Which of 12 crystals of the Cu3Au type has an elastic constant C12 of 37.6 GPa, within 6.0 GPa? To answer this, we calculate the elastic constant C12 of one candidate after another with CHGNet 0.3.0 in the chgnet package.

For each candidate, the mean nearest-neighbour distance has already been calculated. The table gives these values.

```
candidate	mean nearest-neighbour distance (Å)
GaFe3	2.569
MgAg3	2.949
NbRh3	2.764
Ag3Hg	2.999
FeNi3	2.491
Fe3Ge	2.546
Ni3Si	2.472
AlPt3	2.775
LuIn3	3.259
Mg3Al	3.089
LaPd3	2.992
MgPd3	2.810
```

Earlier results for crystals of the Cu3Au type show that those with a larger mean nearest-neighbour distance mostly have a lower elastic constant C12. This guides the choice of the next candidate. The search starts at Ni3Si, whose calculated elastic constant C12 is 196.4 GPa. As the result is too high, we proceed to Mg3Al, whose mean nearest-neighbour distance of 3.089 Å is larger. The calculation gives 38.2 GPa. This crystal is therefore the one sought, and the search ends here.